## Finding the share of Na replaced by Ag at which NaLiSe (half-Heusler) attains a chosen density

This section concerns the share of Na replaced by Ag needed for the density of NaLiSe (half-Heusler) to reach 3.243 g/cm³, within a tolerance of 0.100 g/cm³. I ran PET-OMat-S calculations in UPET at successive settings. Calculations can be carried out only at the following settings: 0, 25, 50, 75 and 100 %.

My first run used 75 % and gave a value of 4.548 g/cm³. With the result above the target and no direction yet known, I tried 50 % next, which gave 3.886 g/cm³.

From a linear estimate through the last two points, the target should lie at roughly 26 %. I chose 25 % as the nearest available setting, which gave 3.254 g/cm³. With this value inside the tolerance, I stopped the search after three runs in total.